The target is a density of 6.363 g/cm³ for LaPrZn6Si4 (P6/mmm), within 0.010 g/cm³, and the setting to find is the biaxial strain in the (0001) plane. The runs used PBEsol in the unnamed code. Settings other than -2.4, -1.2, 0 and +1.2 % cannot be run.

I started at 0 %, which gives 6.287 g/cm³.

The value so far is too low. Since stretching a crystal usually lowers its density, the next run was −1.2 %, which gave 6.358 g/cm³.

This lies within the tolerance of the target, which ends the search.